We had 11 crystals that contain platinum and wanted one with a basal-plane phonon-limited resistivity at 300 K of 8.01 μΩ cm, give or take 0.70 μΩ cm. Each candidate took its own PBEsol calculation in the unnamed code, one after the other. Earlier calculations had already given us the Drude plasma energy of all the candidates. They are listed here.

```
candidate  structure  Drude plasma energy (eV)
AlCuPt2         P3m1                      5.61
MgNbPt2       P4/mmm                      5.53
AuPt          P4/nmm                      5.81
Al2Pt      CdI2 type                      6.43
AgPt            R-3m                      7.00
AgPt2Ru         P3m1                      5.35
Ta2Al3Pt        R-3m                      3.91
SrGa2Pt3      P6/mmm                      5.62
PdPt2         I4/mmm                      7.70
Al3NiPtRh       P4mm                      5.41
PtRh          P4/mmm                      9.23
```

Among crystals that contain platinum, earlier results showed a higher Drude plasma energy mostly going with a lower basal-plane phonon-limited resistivity at 300 K, and that guided which candidate we picked.

We started with Ta2Al3Pt, which gave 21.94 μΩ cm.

That was too high, so the next crystal had a higher Drude plasma energy. It was AuPt, with 5.81 eV, and it gave 9.51 μΩ cm.

From the last two results, a straight line gave about 6.04 eV as the Drude plasma energy to aim for. Among the remaining crystals Al2Pt was closest, at 6.43 eV, and it gave 9.15 μΩ cm.

It was too high, so we went for a crystal with a higher Drude plasma energy. That was AgPt, at 7.00 eV, and it came out at 3.74 μΩ cm.

We stopped the search without a match. Going by the rule that guided it and what we had already computed, the Drude plasma energy had to land between 6.43 eV and 7.00 eV to reach 8.01 μΩ cm. No candidate we hadn't tried yet sat in that window. Of everything we ran, Al2Pt came closest, with 9.15 μΩ cm.